# Finding the strain along [001] under uniaxial stress at which Zn2GeSnO6 (C2/m) reaches a set volume per atom

Problem: at which strain along [001] under uniaxial stress does the volume per atom of Zn2GeSnO6 (C2/m) reach 11.48 Å³, within 0.02 Å³? Calculations with PBEsol in VASP 6.6.1 answer this. Only the following settings are available: -2, -1, 0, +1 and +2 %.

Run one is made at -2 % and gives 11.30 Å³. Known from physics: stretching a crystal usually gives it more volume. With the current value too low, the search moves to -1 % and obtains 11.38 Å³. Next comes 0 %, the available setting nearest to +0.2 %, where a straight line through the last two runs reaches the target. It gives 11.47 Å³. Here the result meets the target of 11.48 Å³ within the tolerance, and the search is finished.